Here we search for one setting. What pressure brings the band gap of KHf2BiO6 (Pmm2) to 5.105 eV? We accept any result within 0.004 eV. The runs use GPAW with HSE06@PBE. Before these calculations, each structure was relaxed with PBEsol. Our choice is limited to 0, 2.5, 5, 7.5 and 10 GPa. Any other setting is outside what we can compute.

The first run is at 0 GPa. It gives 4.927 eV.
We started at the extreme setting. The value was too low. So we can only move in one direction, and 2.5 GPa comes next. It gives 5.030 eV.
From a straight line through the last two results, we expect the target near 4.3 GPa. The nearest setting on offer is 5 GPa. There we get 5.092 eV.
The last step went the right way, but not far enough. So we go further, to 10 GPa. It gives 5.129 eV.
A linear estimate from the last two runs puts the target near 6.8 GPa. We take the closest setting we have, 7.5 GPa. The result is 5.112 eV.
So the available settings are not fine enough. The target of 5.105 eV falls between the results for 5 GPa and 7.5 GPa, two neighbours, and both miss. The closer result is for 7.5 GPa: 5.112 eV. A linear estimate places the target at about 6.6 GPa.